**Screening crystals of space group Pm by maximum atomic spin moment**

The task: find, among 8 crystals of space group Pm, a crystal whose maximum atomic spin moment equals 0.79 μB to within 0.10 μB. WC calculations in FLEUR handle one candidate at a time. Before these calculations, PBEsol relaxes the crystal structures. The table below lists the density of states near the Fermi level for each candidate, taken from earlier calculations.

| candidate | DOS within 0.2 eV of the Fermi level (states/eV per atom) |
|---|---|
| Fe2CoPtB4 | 0.51 |
| Fe2CoNiB4 | 0.49 |
| Cr2BiSb3 | 0.59 |
| Fe3Co5 | 0.77 |
| NiPt2RuSi4 | 0.35 |
| Fe3Pt5 | 0.91 |
| V2CoPtSi4 | 0.50 |
| CoPd4PtSi3 | 0.45 |

Among crystals of space group Pm, a higher density of states near the Fermi level mostly goes with a larger maximum atomic spin moment, according to earlier results. This guides our choice of candidates.

Fe2CoPtB4 comes first. Its maximum atomic spin moment is 1.04 μB. That is too high, so we take a crystal with a lower density of states near the Fermi level: CoPd4PtSi3, with 0.45 states/eV per atom. It gives 0.84 μB. That matches the target 0.79 μB within the tolerance, and the search stops at this crystal after two runs.